This search covers 12 crystals that contain lead. We seek a maximum zone-centre phonon frequency without LO shift of 784.11 cm⁻¹ within 30.00 cm⁻¹. Each candidate is calculated in turn with SevenNet-0 in SevenNet 0.13.0.

The table lists the volume per atom of each candidate, taken from earlier calculations.

| candidate | structure | volume per atom (Å³) |
|---|---|---|
| Ge4Sn3Pb | Amm2 | 30.98 |
| Co3PbC | Pm-3m | 11.89 |
| Zn2Ge2Pb | I4/mmm | 20.96 |
| CsPbCl3 | cubic perovskite | 37.84 |
| Ge5SnPb4 | I-4m2 | 33.09 |
| Sc2TiPbO6 | P4/mmm | 12.82 |
| SrTi3Pb2O9 | Amm2 | 12.74 |
| HfTi2Pb3O9 | Cmmm | 13.21 |
| GePb4C3 | Cm | 21.69 |
| ZnHg2PbTe4 | Pmm2 | 37.29 |
| ZnPbSe2 | R-3m | 24.30 |
| BaPbO3 | R3m | 16.56 |

This trend holds for crystals that contain lead in earlier results: a larger volume per atom mostly means a lower maximum zone-centre phonon frequency without LO shift. It guides the next choice.

The search begins with Sc2TiPbO6, which gives 825.47 cm⁻¹.

Too high, so a crystal with a larger volume per atom is tried: BaPbO3, at 16.56 Å³, which gives 488.13 cm⁻¹.

A straight line through the last two results puts the target at a volume per atom of about 13.28 Å³. Of the remaining candidates, HfTi2Pb3O9 comes nearest, at 13.21 Å³. It gives 784.64 cm⁻¹.

The result for HfTi2Pb3O9 is 784.64 cm⁻¹, within the tolerance. The search needed three runs.